Setting the biaxial strain in the (0001) plane to obtain a given in-plane stress for Re (hcp)

To find where the in-plane stress of Re (hcp) equals 7.69 GPa within 2.00 GPa, we vary the biaxial strain in the (0001) plane and calculate each setting with PBEsol in Quantum ESPRESSO. We compute this quantity only at -2.4, -1.2, +1.2 and +2.4 %.

Starting at -1.2 %, we obtain a value of -10.54 GPa. So far the value is too low. The known trend that more stretching needs more tensile stress points toward +2.4 %, and the run there produces 15.96 GPa.

A linear estimate from the last two runs puts the target near +1.3 %, so we run at +1.2 %, the closest available setting, and obtain 8.39 GPa. With this value inside the tolerance around the target of 7.69 GPa, the search concludes.